The aim here is to find the strain along [010] under uniaxial stress at which the minimum direct gap of Si (Cmcm) reaches 1.662 eV, within 0.020 eV. Calculations with SCC-DFTB in DFTB+ provide the answer. Because runs can only be performed at -3.6, -2.4, -1.2 and 0 %, the question comes down to choosing among these settings.

Starting at 0 %, the calculation returns 1.542 eV. The search began at the edge of the range, where the result turned out too low. That narrowed the options to settings on one side only, and the following run, with -1.2 %, gives 1.664 eV. At -1.2 %, with 1.664 eV, the target is reached after two runs.